# Finding the share of P replaced by As at which TaNbP2 (Cm) reaches a target lattice parameter a

At which share of P replaced by As does the lattice parameter a of TaNbP2 (Cm) come to 11.9478 Å, within 0.0200 Å? This was determined from PBEsol calculations in VASP. Only the settings 0, 16.7, 50, 83.3 and 100 % are accessible in the present set of runs.

Our initial setting of 83.3 % gives 12.0533 Å. To establish a direction after this too-high value, we calculated at 100 %, obtaining 12.0992 Å. A straight line through the last two runs reaches the target at about 45 %. The nearest available setting, 50 %, gives 11.9477 Å. Since this result is within the tolerance, no further runs were needed. In total, the search took three runs.